This memo sets out a search among 10 crystals of space group P3m1 that contain nitrogen for a density of states near the Fermi level of 0.44 states/eV per atom within 0.01 states/eV per atom, calculating one candidate at a time with PBEsol in ABINIT 10.8.3. Earlier calculations give the following values of volume per atom for the candidates.

| candidate | volume per atom (Å³) |
|---|---|
| HfTiWN3 | 10.2 |
| HfTiRuN3 | 10.1 |
| GaInSb2N4 | 16.7 |
| Ga3AsPN | 17.9 |
| HfTiVN3 | 9.7 |
| Al2GaAsN2 | 13.7 |
| Al2GaPN2 | 13.6 |
| BAsPN | 13.7 |
| Ga2AsN | 16.6 |
| Ga2PN | 15.5 |

For crystals of space group P3m1 that contain nitrogen, previous results indicate that the density of states near the Fermi level is mostly lower where the volume per atom is larger. The choice of the next candidate follows this trend. The first calculation, for BAsPN, yields 0.41 states/eV per atom. The value falls short of the target. We therefore moved to HfTiWN3, whose volume per atom is smaller at 10.2 Å³, and obtained 0.43 states/eV per atom. That identifies the crystal sought. The search is complete after two runs.